We looked for a crystal with a minimum direct gap of 1.71 eV, give or take 0.10 eV, among 8 crystals of space group C2. Candidates were calculated one by one with PBE in the unnamed plane-wave code. The volume per atom of every candidate is already known from earlier calculations:

```
candidate  volume per atom (Å³)
ScAlSi2O7                 10.73
ZnSi2SnO7                 11.70
Si2SnCO8                  12.75
ScB3O6                    11.91
ScInSi2O7                 12.11
Ge4Se7S                   29.14
ScGaSi2O7                 11.18
YSc4AlN6                  11.63
```

The choice is guided by earlier results for crystals of space group C2, where the minimum direct gap is mostly smaller when the volume per atom is larger.

The first candidate is ZnSi2SnO7, with a minimum direct gap of 3.09 eV. That is too high, so next comes a crystal with a larger volume per atom: Si2SnCO8, at 12.75 Å³. It gives 2.96 eV. The result is above the target, so the next candidate should have a larger volume per atom. Ge4Se7S, with 29.14 Å³, comes out at 1.75 eV. This is the crystal the search was after, found after three runs.